Here we search for the pressure that gives Ga2SbAs (P-4m2) a volume per atom of 20.4 Å³, within 0.1 Å³. Each run is a calculation with PET-OMAD-S in UPET. For this question, the runs are limited to 0, 1, 2 and 3 GPa. Other settings cannot be computed here.

Our first run is at 0 GPa. It gives 20.7 Å³. Our result is too high, so we need to move the setting. We know that pressure lowers the volume per atom. That points us to 2 GPa, which gives 20.1 Å³. A linear estimate based on the last two runs points to about 1.0 GPa. At 1 GPa, the nearest available setting, the result is 20.4 Å³. This result is within the tolerance, and we are done after three runs.